**Finding the shear strain between [100] and [010] that gives AgAuPt2 (C2/m) a chosen mean nearest-neighbour distance**

We want to know at which shear strain between [100] and [010] the mean nearest-neighbour distance of AgAuPt2 (C2/m) comes to 2.7719 Å, allowing a deviation of 0.0003 Å. Calculations with EAM in LAMMPS give the answer. The set of allowed settings is limited to 0, +1.12, +2.25 and +3.38 %.

The first run, at 0 %, gives 2.7725 Å. The first run used a setting at one end of the range, and its value came out too high. Only settings on one side remain, so the next run uses +2.25 %. It gives 2.7670 Å. The target lies between the results at 0 % and +2.25 %, so the next run is at +1.12 %, between the two. It gives 2.7711 Å. Here the search stops without success. The results for the neighbouring settings 0 % and +1.12 % fall on opposite sides of 2.7719 Å, and both miss the tolerance. The closer one is 0 %, at 2.7725 Å. A straight-line estimate between them gives about +0.5 %.